Search for the biaxial strain in the (0001) plane that brings the mean nearest-neighbour distance of GaBP2 (P3m1) to 2.068 Å, within 0.001 Å. The values are calculated with PBEsol in VASP 6.6.1. Only the following settings are available: -1.6, -0.8, 0, +0.8 and +1.6 %.

At 0 %, the first run gives 2.074 Å. Because stretching a crystal usually moves its atoms apart and the current value is too high, the next setting to try is -1.6 %. This yields 2.062 Å. A straight line through the last two runs reaches the target at about -0.80 %. The nearest available setting is -0.8 %. It gives 2.068 Å. The run at -0.8 % gives 2.068 Å. This meets the target of 2.068 Å. The search took three runs.